Using PBEsol in Quantum ESPRESSO 7.5, I searched 10 crystals of space group P3m1 for a transverse speed of sound of 1.668 km/s, within 0.100 km/s, one calculation at a time. Earlier calculations already give the volume per atom of each candidate, and I have collected them in the table below.

| candidate | volume per atom (Å³) |
|---|---|
| GaIn2AsP2 | 24.52 |
| Si5Sn | 22.14 |
| YAgSe2 | 25.25 |
| Al3SbAsP | 23.96 |
| MgHgS2 | 23.98 |
| Hg4Se3S | 28.06 |
| ZnCd3Te4 | 32.74 |
| InAlSb2 | 31.74 |
| ZnSiN2 | 10.42 |
| TiMoN | 11.93 |

Earlier results for crystals of space group P3m1 show that those with a larger volume per atom mostly have a lower transverse speed of sound, and I used this to guide my choice.

The first candidate is Si5Sn, and its transverse speed of sound comes out as 3.763 km/s. Since the value is too high, I chose ZnCd3Te4, with a volume per atom of 32.74 Å³, which is larger. The result is 1.612 km/s. This crystal fits the target of 1.668 km/s, and I stopped there after two runs.